For BiSbSe3 (single layer), the minimum direct gap should reach 0.99 eV, give or take 0.01 eV. The setting varied is the biaxial strain in its plane, and each run uses PBE in FLEUR MaX-R8.1. The crystal structures were relaxed with PBEsol before these calculations. Runs are available only at the following settings: 0, +1.2, +2.4 and +4.8 %.

Starting at +1.2 %, the calculation gives 1.03 eV. Since the result lies above the target and one run says nothing about the trend, a second run is made at 0 %. It yields 1.07 eV. From a straight line through the two latest results, the target should be reached at roughly +2.4 %. At +2.4 %, the nearest setting available, the result is 0.99 eV. This is close enough to 0.99 eV, so no further runs are needed.